# Setting the minimum direct gap of LaAl2BiO6 (R32) by biaxial strain in the (0001) plane

The aim here is to find the biaxial strain in the (0001) plane at which LaAl2BiO6 (R32) has a minimum direct gap of 2.501 eV, give or take 0.010 eV. Each run uses WC in SIESTA 5.4.2. The geometries come from an earlier relaxation with PBE. Runs can be done only at -1.5, -0.75, 0, +0.75 and +1.5 %, and at no other settings.

At 0 %, the first result is 2.628 eV. Since the result is above the target and one run cannot show the way, the next run is at +1.5 %. It comes out at 2.500 eV. So the answer is +1.5 %, with a result of 2.500 eV. It took two runs to get there. By interpolation, the setting for exactly 2.501 eV would be about +1.488 %.